This entry seeks the strain along [111] under uniaxial stress at which Zn2CuAu (Heusler) has a transverse strain of -0.666 %. A deviation of 0.070 % is accepted. The runs use PBE in VASP. Each run must use one of the settings -2, -1, +1 and +2 %.

The first run, at -2 %, gives 0.646 %. The value so far is too high. It is known that a crystal that is stretched in one direction usually shrinks across it. The next setting is chosen on the side this points to. That setting is +1 %. It gives -0.394 %. A straight line through the last two runs reaches the target at about +1.8 %. The nearest available setting is +2 %. It gives -0.711 %. The result matches the target of -0.666 % within the tolerance. The search stops after three runs.